Task: find the shear strain between [0001] and [1-100] at which Ge (P6_3/mmc) has a mean nearest-neighbour distance of 2.4667 Å ± 0.0005 Å, using AM05 in SIESTA 5.4.2. Only 0, +1.5, +3 and +4.5 % are available as settings for the runs.

At 0 %, the first result is 2.4764 Å. The first run used an end setting of the range and its result was too high, so only settings on one side remain. The next is +3 %, which gives 2.4701 Å. A linear estimate based on the last two runs gives about +4.6 %. The closest setting available is +4.5 %, with 2.4668 Å. That meets the target 2.4667 Å within the tolerance. Search complete after three runs.